Calculations with PBE in VASP 6.6.1 serve to determine the biaxial strain in the (0001) plane at which Ti2TaCo8W (R3m) reaches a density of 10.677 g/cm³, within 0.020 g/cm³. The accessible settings are limited to -1, 0, +1 and +2 %, and no intermediate values can be run.

At 0 %, the first run gives 10.528 g/cm³. So far the result is too low, and stretching a crystal usually lowers its density. This points to -1 % as the next setting, which yields 10.669 g/cm³. That result lies within the tolerance, so the search stops here after two runs.